The question is which of 8 crystals of space group C2/m has a bulk modulus of 87.2 GPa, within 3.0 GPa. The bulk modulus is calculated with LDA in CP2K 2026.2, one candidate at a time. From earlier calculations we already know the volume per atom of each candidate:

\begin{tabular}{lr}
\hline
candidate & volume per atom (Å³) \\
\hline
Al3Cu & 14.25 \\
Sn7TeSe6 & 26.32 \\
ScInCu2O4 & 12.87 \\
Pb7TeSe6 & 27.74 \\
Ni3Sn2Sb2 & 17.36 \\
Si & 20.32 \\
GaCuI4 & 29.82 \\
Ge7TeSe6 & 21.64 \\
\hline
\end{tabular}

Looking at earlier results for crystals of space group C2/m, the ones with a larger volume per atom mostly show a lower bulk modulus, so the volume per atom serves as a guide in the choice. First up is Al3Cu, with a bulk modulus of 103.9 GPa. The result is above the target, so I moved to a crystal with a larger volume per atom, namely Ni3Sn2Sb2 (17.36 Å³). That gives 120.2 GPa. Contrary to the rule of thumb, Ni3Sn2Sb2 ends up further from the target, so other things besides the volume per atom matter. To bring the value down, the next candidate needs a larger volume per atom. That is Si, with 20.32 Å³, which gives 88.1 GPa. So this crystal is the one, found after three runs.